**Tuning the mean nearest-neighbour distance of SrTiO3 (R-3) by biaxial strain in the (10-10) plane**

Calculations with PET-OMAD-S+D3(BJ) in UPET 0.3.1 were used to determine at which biaxial strain in the (10-10) plane the mean nearest-neighbour distance of SrTiO3 (R-3) came to 1.9933 Å, within 0.0006 Å. Runs were possible at -1.5, 0, +1.5 and +3 % and at no intermediate or further settings.

The first value obtained, at -1.5 %, was 1.9820 Å. At this stage the result was too low. It is known that stretching a crystal usually moves its atoms apart, so the search moved to +1.5 %. There the value was 1.9911 Å.

The result had moved towards the target but fell short, and the next run, at +3 %, gave 1.9936 Å. Since this fell within the tolerance, the search stopped after three runs.